# Films with (11-20) faces that contain tellurium screened for a wanted density of states near the Fermi level

This section identifies which of 8 films with (11-20) faces that contain tellurium has a density of states near the Fermi level of 0.384 states/eV per atom, within 0.010 states/eV per atom. We calculated candidates one by one with PBEsol in the unnamed plane-wave code.

For each candidate, the mean nearest-neighbour distance is known from earlier calculations, as shown in the following table.

| candidate | crystal structure | film | mean nearest-neighbour distance (Å) |
|---|---|---|---|
| GaInTe2(11-20) | R-3m | 6.3 Å | 2.801 |
| GeSb2Te2Se2(11-20) | R-3m | 8.5 Å | 2.649 |
| ScInTe2(11-20) | R-3m | 10.4 Å | 2.923 |
| PtTeSe(11-20) | P3m1 | 11.8 Å | 2.515 |
| Mn2TeSe(11-20) | R3m | 6.3 Å | 2.506 |
| PdTe2(11-20) | CdI2 type | 6.1 Å | 2.621 |
| Cr2Te3(11-20) | R-3 | 6.8 Å | 2.624 |
| RhTe2(11-20) | CdI2 type | 9.8 Å | 2.561 |

We guided the choice by a trend seen in earlier results for films with (11-20) faces that contain tellurium. Those with a larger mean nearest-neighbour distance mostly show a lower density of states near the Fermi level.

The first calculation, for Mn2TeSe(11-20), gives 0.578 states/eV per atom. The result exceeds the target. GeSb2Te2Se2(11-20), with its larger mean nearest-neighbour distance of 2.649 Å, gives 0.319 states/eV per atom. A linear estimate places the target near a mean nearest-neighbour distance of 2.613 Å. The closest remaining candidate is PdTe2(11-20), with 2.621 Å, which gives 0.388 states/eV per atom. This crystal meets the target of 0.384 states/eV per atom, and the search ends.